Which of 8 crystals of space group I-42m has a minimum direct gap of 3.4 eV, within 0.1 eV? We calculate the minimum direct gap one candidate at a time with PBE in VASP 6.6.1. Earlier calculations supply the volume per atom for all candidates. We list them in the table below.

| candidate | volume per atom (Å³) |
|---|---|
| BaZr2PbO6 | 14.82 |
| La2WO6 | 16.91 |
| Na3NbO8 | 13.04 |
| ZnAg2GeS4 | 22.05 |
| Zn2InAgSe4 | 26.16 |
| BaZrAl2S6 | 20.23 |
| ZnAg2SiS4 | 21.27 |
| ZnAg2SnS4 | 23.54 |

We let earlier results guide the choice: for crystals of space group I-42m, the minimum direct gap is mostly smaller where the volume per atom is larger.

We start with ZnAg2SnS4, which gives 0.2 eV. Too low, so we turn to a smaller volume per atom and pick BaZr2PbO6 (14.82 Å³). The result is 3.4 eV. This meets the target 3.4 eV, so this crystal is the one we look for. The search ends after two runs.